At what biaxial strain in the (0001) plane does WMoSe3S (P3m1) reach a band gap of 0.448 eV, within 0.005 eV? Calculations with PBE+D3(BJ) in GPAW 26.7.0 can answer that, as follows. The set of settings is fixed at -3, -1.5, 0, +1.5 and +3 %, and runs outside that set are not possible.

Starting at +3 %, the calculation gives 0.227 eV. The first run used a setting at one end of the range, and its value came out too low. That leaves only the settings on one side, so the next run uses +1.5 %. It gives 0.436 eV. The result moved toward the target but did not reach it. A run further along, at −1.5 %, gives 0.470 eV. Drawing a straight line through the last two points puts the target near +0.4 %. I used 0 %, the closest available setting, and got 0.449 eV. That counts as a match for the target, and the search is finished after four runs.